# Biaxial strain in the (001) plane needed to reach a target band gap in SnO (P4/nmm)

Using LDA in FLEUR MaX-R8.1, we determine at which biaxial strain in the (001) plane the band gap of SnO (P4/nmm) comes to 0.553 eV, within 0.030 eV. Before these calculations, the structures had been relaxed with another method, rev-vdW-DF2. The data set covers the settings -1.5, 0, +1.5 and +3 % and no others.

The first run, at 0 %, gives 0.182 eV. The value is below the target. One run alone does not show the direction, so we try +3 % next and obtain 0.557 eV. This is close enough to 0.553 eV to stop, after two runs in total.